### Identifying a crystal with a target lattice parameter a among crystals of space group P3m1 that contain sulfur

Which of 13 crystals of space group P3m1 that contain sulfur has a lattice parameter a of 3.9330 Å, within 0.0200 Å? We calculated the lattice parameter a with PBEsol in ABINIT, one candidate at a time.

The following table gives the known mean atomic mass of each candidate.

| candidate | mean atomic mass (u) |
|---|---|
| Mg2Cu2SeS3 | 44 |
| Zn2Hg2TeSe2S | 106 |
| CdHgS2 | 94 |
| MgZn2S3 | 42 |
| Zn2TeS | 73 |
| MgCd5Se4S2 | 81 |
| ZnCd2S3 | 64 |
| Zn3CdSe2S2 | 66 |
| ZnCd5Se4S2 | 84 |
| Cd5HgSe4S2 | 95 |
| MgZn3Se2S2 | 55 |
| MgZn2TeS2 | 58 |
| Zn3HgSe2S2 | 77 |

Earlier results for crystals of space group P3m1 that contain sulfur show that those with a higher mean atomic mass mostly have a larger lattice parameter a. This trend was used to guide the choice among the candidates.

The calculation for Zn2TeS, taken first, gives 4.0403 Å. As the result exceeds the target, we turned to a crystal with a lower mean atomic mass, namely MgZn2TeS2 (58 u), which yields 4.0402 Å. With the value above the target, the search moved to MgZn2S3, a crystal with a lower mean atomic mass (42 u), which gives 3.8487 Å. Linear estimation from the two most recent results points to a mean atomic mass of about 49 u. Among the remaining crystals, Mg2Cu2SeS3, with 44 u, is closest and gave 3.8453 Å. Contrary to the rule of thumb, the result for Mg2Cu2SeS3 moved away from the target, indicating that the mean atomic mass is not the only factor. To raise the result, we selected a crystal with a higher mean atomic mass: MgZn3Se2S2, at 55 u. Its calculation yields 3.9358 Å. As this value matches the target within the tolerance, the search ends with this crystal, after five runs in total.